Matching the surface energy to a target across films that contain copper

The goal is a surface energy of 2.100 J/m², to within 0.040 J/m², among 13 films that contain copper. Candidates are calculated one after another with EAM in LAMMPS 22 Jul 2025.

Earlier calculations give the following mean nearest-neighbour distances for the candidates.

<table>
<tr><th>candidate</th><th>crystal structure</th><th>film</th><th>mean nearest-neighbour distance (Å)</th></tr>
<tr><td>AlCuAg2(11-20)</td><td>P3m1</td><td>7.1 Å</td><td>2.66</td></tr>
<tr><td>CoCu3Ag(010)</td><td>Imm2</td><td>7.3 Å</td><td>2.54</td></tr>
<tr><td>TiAlCu2(110)</td><td>P4mm</td><td>8.3 Å</td><td>2.58</td></tr>
<tr><td>NiCu3(111)</td><td>Cu3Au type</td><td>8.2 Å</td><td>2.52</td></tr>
<tr><td>NiCu2(100)</td><td>Immm</td><td>3.7 Å</td><td>2.48</td></tr>
<tr><td>CuAg(001)</td><td>C2/m</td><td>12.9 Å</td><td>2.63</td></tr>
<tr><td>Cu2Ag3(101)</td><td>P4/nmm</td><td>5.6 Å</td><td>2.65</td></tr>
<tr><td>AlCu8(100)</td><td>I4/mmm</td><td>7.6 Å</td><td>2.53</td></tr>
<tr><td>Co2Ni2Cu(001)</td><td>Immm</td><td>12.4 Å</td><td>2.48</td></tr>
<tr><td>Co2Cu(110)</td><td>I4/mmm</td><td>5.4 Å</td><td>2.49</td></tr>
<tr><td>Ni2Cu3(001)</td><td>C2/m</td><td>4.0 Å</td><td>2.45</td></tr>
<tr><td>Cu3Au(111)</td><td>Cu3Au type</td><td>8.8 Å</td><td>2.57</td></tr>
<tr><td>Co2NiCu(100)</td><td>I4/mmm</td><td>3.4 Å</td><td>2.49</td></tr>
</table>

In earlier results for films that contain copper, mean nearest-neighbour distances and surface energies mostly move in opposite directions: a larger mean nearest-neighbour distance, a lower surface energy. The selection follows this trend.

First run: AlCuAg2(11-20), giving 1.208 J/m². Too low, so next comes a crystal with a smaller mean nearest-neighbour distance: Co2Cu(110), at 2.49 Å. It gives 1.900 J/m². Below the target. Next is Ni2Cu3(001), whose mean nearest-neighbour distance is smaller at 2.45 Å, with a result of 2.081 J/m². It meets the target 2.100 J/m², and the search ends with this crystal.